Identification of a crystal with a specified density among crystals of space group P4/mmm that contain tellurium

This record covers a search among 13 crystals of space group P4/mmm that contain tellurium for a density of 6.10 g/cm³ within 0.10 g/cm³. The density of each candidate was calculated individually, using TPSS in VASP 6.6.1. Known values of the mean atomic mass for the candidates are tabulated below.

```
candidate   mean atomic mass (u)
CaPbTe2                   125.62
Ga2TeSe                    86.50
Sn2TeS                     99.27
Pb6TeSe2S3                135.41
Mg2TeS                     52.07
Cd2TeS                     96.12
HfTeF2                     86.02
Pb2TeS                    143.51
InSnTe2                   122.18
SnPbTe2                   145.28
Al2TeSe                    65.13
Ge2TeS                     76.23
In2TeSe                   109.05
```

For crystals of space group P4/mmm that contain tellurium, earlier results indicated that the density was mostly higher where the mean atomic mass was higher. The search made use of this. The first candidate was In2TeSe, with a density of 6.94 g/cm³. The value was above the target. HfTeF2 followed, with a lower mean atomic mass of 86.02 u, and yielded 6.04 g/cm³. This crystal fulfilled the target, 6.10 g/cm³, and the search ended after two runs.